The goal is a longitudinal speed of sound of 7.5 km/s, within 0.1 km/s. There are 15 crystals that contain aluminium to choose from, and each is calculated with SevenNet-l3i5 in SevenNet 0.13.0 only when needed. The mean atomic mass of each candidate is already known and is listed below:

```
candidate,structure,mean atomic mass (u)
SrAl2PbO6,P4/mmm,44.48
ZrAlWC,P-3m1,78.51
NbAlWC,P-6m2,78.93
NaAlSi,P4/nmm,26.02
Li2Al3CuO6,C2/m,21.20
YAlGa4N6,Cm,39.90
ScAl3Ga4O12,R3,29.84
Ta3Al3C5,P6_3/mmc,62.17
Al2CuSe4,spinel,61.91
Sc2AlGa3N6,C2/m,34.18
Al3CoNiPt,P4mm,65.61
VAl3N,Pm-3m,29.18
Al2CuIr,Cmmm,77.43
ScAlN2,P3m1,24.99
YScAlN3,P3m1,33.81
```

In earlier results for crystals that contain aluminium, crystals with a higher mean atomic mass mostly show a lower longitudinal speed of sound. That is the rule used here to select candidates.

First, Ta3Al3C5 is calculated, giving 5.9 km/s. Too low. A lower mean atomic mass is needed, so Sc2AlGa3N6 (34.18 u) is next, giving 7.6 km/s. This crystal matches the target of 7.5 km/s within the tolerance, so it is the one we were looking for.